The aim is to find the biaxial strain in the (0001) plane that brings the volume per atom of CoH2O2 (P-3m1) to 7.69 Å³, to within 0.01 Å³. Calculations use rev-vdW-DF2 in VASP. Runs can only be done at -1.6, -0.8, 0, +0.8 and +1.6 %.

Starting at 0 %, the calculation yields 7.72 Å³. Next comes -1.6 %, chosen because stretching a crystal usually gives it more volume and the value so far is too high. This run gives 7.59 Å³. The results at -1.6 % and 0 % enclose the target, so -0.8 % comes next and yields 7.65 Å³. No setting reaches the target. -0.8 % and 0 % are neighbours, and 7.69 Å³ lies between their results, yet neither falls within the tolerance. The closest is 0 %, with 7.72 Å³, and a straight line between the two results meets the target at about -0.34 %.